**A target minimum direct gap among crystals of space group Pa-3**

One of 15 crystals of space group Pa-3 is to be found whose minimum direct gap is 1.7 eV, to within 0.2 eV. LAK calculations in VASP 6.6.1 treat one candidate at a time. Each candidate's mean nearest-neighbour distance, as found in earlier calculations, is given in the table.

```
candidate  mean nearest-neighbour distance (Å)
OsSe2                                   2.5119
MgO2                                    1.6973
SiO2                                    1.8213
OsTe2                                   2.7001
PtN2                                    1.6484
ScHO2                                   1.4479
SnO2                                    2.0996
MgH2                                    1.9569
LuHO2                                   1.4814
MgS2                                    2.2540
PtAs2                                   2.4716
AlHO2                                   1.3753
OsS2                                    2.2764
InHO2                                   1.4612
GeO2                                    1.9299
```

Guide: among crystals of space group Pa-3, earlier results link a larger mean nearest-neighbour distance with a smaller minimum direct gap in most cases. First candidate: MgH2, with 4.2 eV. To lower the result, the next crystal has a larger mean nearest-neighbour distance: PtAs2, 2.4716 Å, giving 1.0 eV. The last two results give a linear estimate of about 2.3590 Å for the mean nearest-neighbour distance. Among the rest, OsS2 (2.2764 Å) is nearest. It gives 0.8 eV. OsS2 moved the result away from the target, against the rule of thumb. So mean nearest-neighbour distance is not all that counts. The search continues. To raise the result, the next crystal has a smaller mean nearest-neighbour distance: SnO2, 2.0996 Å, giving 1.8 eV. This is the crystal sought, and the search stops here after four runs.